This section searches 11 crystals of space group P3m1 that contain sulfur for a band gap of 2.052 eV, with a tolerance of 0.080 eV. The band gap of each candidate is computed in turn with GPAW at the PBEsol level. The geometries were taken from earlier relaxations with PBE.

Known values of mean atomic mass for each candidate are given in the table.

```
candidate   mean atomic mass (u)
Mg3CdS4                     39.2
ZnS                         48.7
ZnHg2Te2S                  125.6
NaAlS2                      28.5
Hg2PbSeS2                  125.2
ZrNbSnS6                    55.0
ZnPb2SeS2                  103.8
Cd6TeSe2S3                  88.0
Hg4Te2SeS                  146.1
Zn3HgS4                     65.6
Zn2HgSeS2                   79.1
```

For crystals of space group P3m1 that contain sulfur, earlier results indicate that the band gap is mostly smaller when the mean atomic mass is higher. This rule guided the next choice. The first candidate is Hg4Te2SeS, with a band gap of 0.000 eV. The result is too low, so a crystal with a lower mean atomic mass is chosen next: Mg3CdS4, with 39.2 u. It gives 2.044 eV. This crystal is therefore the one that was looked for.